Setting the biaxial strain in the (100) plane to obtain a target minimum direct gap for SiGeO4 (P-42_1m)

The task is to find the biaxial strain in the (100) plane at which SiGeO4 (P-42_1m) has a minimum direct gap of 2.85 eV, to within 0.05 eV, using calculations with PBEsol in Quantum ESPRESSO 7.5. For this task, the runs have been set up at -2.4, -1.2, 0, +1.2 and +2.4 % and at no other settings.

At +1.2 %, where we start, the calculation gives 2.66 eV. The result falls short of the target. To find out which way to move, we need a second run, at +2.4 %, and this one gives 2.47 eV. The linear estimate based on the last two runs is about 0.0 %. Since 0 % is the nearest setting we have, we run there and find 2.86 eV. This meets the target of 2.85 eV within the tolerance, and the search is complete.